### Matching a target mean nearest-neighbour distance among crystals of space group P3m1 that contain nitrogen

The search covers 11 crystals of space group P3m1 that contain nitrogen. The goal is a mean nearest-neighbour distance of 2.0558 Å, within 0.0200 Å. Each candidate is calculated in turn with SCAN in VASP.

Known beforehand is the mean atomic mass of every candidate:

```
candidate,mean atomic mass (u)
Al2AsN,35.72
Al3P2N,26.15
Al3Sb2N,56.41
EuSiN2,52.01
In3BN4,51.41
AlBPN,20.69
ScGaInN3,45.25
Al3GaB2N6,21.36
Zr3Hf2TaN6,74.64
Al3As2N,40.80
MgSiN2,20.10
```

Among crystals of space group P3m1 that contain nitrogen, those with a higher mean atomic mass mostly have a larger mean nearest-neighbour distance. Earlier results show this. The search uses it.

The first calculation, for Al3Sb2N, gives 2.2885 Å.

The value is too high. So the next pick is Al2AsN, whose mean atomic mass is lower, at 35.72 u. It gives 2.0441 Å.

This is the crystal that was sought. The search ends.